Finding a crystal with a chosen density among crystals with the wurtzite structure

Here 13 crystals with the wurtzite structure are checked one at a time for a density of 5.48 g/cm³, to within 0.10 g/cm³, using SevenNet-l3i5+D3(BJ) in SevenNet. The mean atomic mass of each candidate is known in advance and listed here.

| candidate | mean atomic mass (u) |
|---|---|
| BeSe | 44 |
| AlN | 20 |
| SiC | 20 |
| SnC | 65 |
| AlAs | 51 |
| InN | 64 |
| GaP | 50 |
| CdSe | 96 |
| AlP | 29 |
| InSb | 118 |
| BN | 12 |
| CdS | 72 |
| ZnS | 49 |

The choice is guided by earlier results for crystals with the wurtzite structure. There, crystals with a higher mean atomic mass mostly had a higher density. We start with AlP and get 2.37 g/cm³. That is below the target. A crystal with a higher mean atomic mass should help, so CdSe (96 u) is next, giving 5.52 g/cm³. Found it after two runs. The search ends.